Here is how I found the biaxial strain in the (0001) plane at which AlNi (R-3m) has a density of 5.842 g/cm³, to within 0.020 g/cm³. All runs were done with r2SCAN in VASP. Bear in mind that the calculations can be set up at 0, +1.5, +3 and +4.5 % and at no other settings.

My starting point was +3 %, and the result there was 5.587 g/cm³.

The value so far was too low, and since stretching a crystal usually lowers its density, the next setting had to lie on the side that corrects this. I chose +1.5 %, which gave 5.709 g/cm³.

A straight line through the last two runs reaches the target at about -0.1 %, and the nearest setting available is 0 %, which gave 5.836 g/cm³.

Since this lies within the tolerance, the search was complete after three runs.